# A target density among crystals of space group Pmc2_1

Calculations with PET-OMat-S in UPET 0.3.1 are run on one candidate at a time to find which of 9 crystals of space group Pmc2_1 has a density of 6.15 g/cm³, within 0.30 g/cm³.

The table below gives the mean atomic mass of each candidate, which was already known before the search began.

```
candidate  mean atomic mass (u)
HfPdSi2                      85
Hg2SeS                      128
YGaN2                        47
ZrRuSi2                      62
ZrAsP                        66
Pt2WSi3                     110
YVSi2                        49
Ta2NbN3                      83
Cu2BrCl                      61
```

For crystals of space group Pmc2_1, earlier results show that the mean atomic mass and the density mostly rise together, with a higher mean atomic mass usually meaning a higher density. This pattern guided which candidates were tried.

For YGaN2, the first crystal tried, the result is 5.25 g/cm³.

The value falls short, so ZrRuSi2 is calculated next, as its mean atomic mass of 62 u is higher. This gives 6.45 g/cm³.

This crystal is therefore the one the search was looking for, found after two runs.